The search described below seeks the biaxial strain in the (010) plane at which TaNb4N5 (Amm2) has a mean nearest-neighbour distance of 2.247 Å, within 0.002 Å, with every run done with MACE-MPA-0 in MACE 0.3.16. Runs are available at 0, +0.8, +1.6 and +2.4 % and at no other settings, which means the setting in question can only be one of these.

The search begins at +1.6 %, where the result is 2.244 Å.

It is known that stretching a crystal usually moves its atoms apart. With the current value too low, this pointed the search toward +2.4 %, and the run there gave 2.252 Å.

The search ended without a setting inside the tolerance. Between the neighbouring settings +1.6 % and +2.4 %, the results bracket 2.247 Å, yet both miss it by too much. The closest is +1.6 % with 2.244 Å, while linear interpolation places the target near +1.90 %.